Solving for pressure: the band gap of AlB2N3 (Fmm2)

The task: find the pressure at which AlB2N3 (Fmm2) has a band gap of 4.78 eV, to within 0.03 eV. We compute with PBE0@PBE in GPAW 26.7.0. The calculations start from structures already relaxed with r2SCAN+rVV10. The set of possible settings consists of 0, 1, 2 and 3 GPa and nothing in between.

At 0 GPa, the first calculation yields 4.84 eV. The run at the extreme setting returns a value above the target. This leaves settings on one side only, and the next candidate there is 1 GPa. It yields 4.68 eV. The target 4.78 eV lies between the results for 0 GPa and 1 GPa, which are neighbouring settings, but neither result falls within the tolerance. The closest is 0 GPa, with 4.84 eV. A straight line between the two results reaches the target at about 0.4 GPa.